Question: at which share of S replaced by Te does the lattice parameter a of GeS (rock salt) reach 5.6723 Å, within 0.0200 Å? Calculations with MS2 in VASP are used to find out. Runs can be done only at 0, 25, 50 and 75 %.

The first setting tried is 75 %, which gives 5.7909 Å. First run used the outermost setting, and the value was too high. That leaves settings on one side only. Next: 25 %, which gives 5.5495 Å. Drawing a straight line through the two latest results points to roughly 50 %. At 50 %, the nearest setting, the value is 5.6795 Å. That meets the target: 50 %, with 5.6795 Å, after three runs.